The biaxial strain in the (001) plane is sought at which Si2Ge3Sn (Imm2) has a volume per atom of 23.712 Å³ within 0.070 Å³. Each run is a PBEsol calculation in VASP. Settings other than -2.4, -1.2, 0, +1.2 and +2.4 % are not available.

A first run at −2.4 % yields 22.677 Å³. The current value is too low. It is known that stretching a crystal usually gives it more volume, so the search moves to −1.2 % and obtains 23.022 Å³. By a straight line through the last two results, the target lies at about +1.2 %. Run at the nearest setting, +1.2 %: 23.691 Å³. The target 23.712 Å³ is met within the tolerance, which ends the search after three runs.

The runs are given below in the sequence in which they were performed.

| strain (%) | volume per atom (Å³) |
|---|---|
| −2.4 | 22.677 |
| −1.2 | 23.022 |
| 1.2 | 23.691 |